A mean nearest-neighbour distance of 1.89 Å, to within 0.03 Å, is sought among 10 crystals of four elements. One candidate at a time is calculated with SCAN+rVV10 in VASP 6.6.1.

Known values of the mean atomic mass are given for all candidates in the following table.

```
candidate,mean atomic mass (u)
AlGaIn4As6 (P3m1),84
GaInSbAs (P3m1),95
Ba2LuSbO6 (Fm-3m),67
AlGaInP3 (P3m1),51
Zr2V2C3N (R-3m),42
Ba2YSbO6 (Fm-3m),58
SrTiNiAs2 (I-4m2),69
Mg2SiGeO6 (C2/m),25
InSiCN (P3m1),42
NiAuSnSb (P3m1),124
```

Earlier results for crystals of four elements show that a higher mean atomic mass mostly goes with a larger mean nearest-neighbour distance. This is used to guide the choice of candidates.

1. A first calculation is made for NiAuSnSb, giving 2.62 Å.
2. Too high a value calls for a lower mean atomic mass, and AlGaInP3, with 51 u, is calculated next, yielding 2.38 Å.
3. Since the result is too high, a lower mean atomic mass is required. The candidate Zr2V2C3N (42 u) gives 2.19 Å.
4. A straight line through the last two results puts the target at a mean atomic mass of about 28 u. Of the candidates left, Mg2SiGeO6 comes nearest, at 25 u. It gives 1.87 Å.

This is the crystal that was sought, and the search ends after four runs.